### Selecting crystals of space group P4mm by their volume per atom

Among 8 crystals of space group P4mm, we searched for one with a volume per atom of 13.10 Å³ to within 0.20 Å³. Each candidate was calculated in turn with PBEsol as implemented in VASP.

The candidates and their known mean atomic mass are listed below.

```
candidate    mean atomic mass (u)
PdPtGe2                    111.69
TiNiPtRu                   100.68
CdCoNiGe                    75.67
ZnCrFeHg                    93.45
TiNb5CN5                    49.54
Co2Pd2PtSi5                 66.62
HfNb5CN5                    60.42
ZrNb5CN5                    53.15
```

In earlier results for crystals of space group P4mm, crystals whose mean atomic mass is higher mostly have a larger volume per atom. We rely on this trend when selecting candidates.

1. The first calculation, for ZrNb5CN5, gave 10.82 Å³.
2. Since the value was below the target, we chose a crystal with a higher mean atomic mass. The choice was CdCoNiGe, at 75.67 u, which gave 13.19 Å³.

It is therefore the crystal that was looked for. The search required two runs.